# Elastic constant C11 across crystals that contain tin: locating a match

Which of 10 crystals that contain tin has an elastic constant C11 of 41.86 GPa, within 2.00 GPa? Candidates are calculated one by one with PET-OMAD-S in UPET. For each candidate, earlier calculations have already given the volume per atom:

```
candidate,volume per atom (Å³)
CdPt2Sn (P-6m2),19.891
Sn2SbBr (P-6m2),30.836
Sr3SnO (Pm-3m),26.386
YAg2Sn (Heusler),20.600
Nb6SnPb (Pm-3),18.445
Si2Ge4SnPb (P3m1),25.485
GeSn4C5 (R3m),15.545
CuAuPdSn2 (P3m1),18.622
In3Au2Sn (R3m),23.633
Ca2CdSnS4 (P4/mmm),21.995
```

Earlier results for crystals that contain tin show that a larger volume per atom mostly goes with a lower elastic constant C11. This guides the choice.

To begin, In3Au2Sn was calculated. It gives 83.46 GPa. Too high. A crystal with a larger volume per atom comes next: Sr3SnO, at 26.386 Å³. It gives 89.40 GPa. Against the tendency, Sr3SnO landed further from the target. Clearly volume per atom alone does not decide. To bring the value down, the next candidate has a larger volume per atom: Sn2SbBr (30.836 Å³). It returns 43.07 GPa. With this result, the crystal sought is identified.